Goal: the biaxial strain in the (001) plane where GeSn (Pmna)'s mean nearest-neighbour distance comes to 2.5833 Å, within 0.0006 Å. Calculations are done with WC in SIESTA. The available settings are -0.5, 0, +0.5 and +1 %, and no others.

The calculation at 0 % comes first. It gives 2.5873 Å. At this point the value is too high. The next setting follows from a known fact: stretching a crystal usually moves its atoms apart. So we take -0.5 %. This gives 2.5831 Å. The result is close enough to 2.5833 Å. The search ends after two runs. To hit 2.5833 Å exactly, interpolation suggests a setting of about -0.476 %.